Which of 11 crystals of space group I4/mmm has a density of states near the Fermi level of 0.191 states/eV per atom, within 0.020 states/eV per atom? We calculate the density of states near the Fermi level with HSE06 in VASP, one candidate at a time. The crystal structures were relaxed beforehand with r2SCAN, a different method from the one used for these calculations. The following table shows the known mean atomic mass of each candidate.

```
candidate,mean atomic mass (u)
BaIr2B2,108.68
Ba2IrO4,75.84
Ta2Cu3,110.51
NbAl3,43.46
V2In,72.23
Al3Ru2,56.62
Ta2Ag3,137.10
NbSi2,49.69
P2SeO2,34.58
Ca2NbO4,33.87
BaRh2B2,72.95
```

We can narrow the search with a trend seen in earlier results for crystals of space group I4/mmm: those with a higher mean atomic mass mostly also have a higher density of states near the Fermi level.

A first calculation for NbAl3 gives 0.086 states/eV per atom. Too low. The next choice is Al3Ru2, with a higher mean atomic mass of 56.62 u, and it yields 0.182 states/eV per atom. Since this is close enough to 0.191 states/eV per atom, we have found the crystal and stop here after two runs.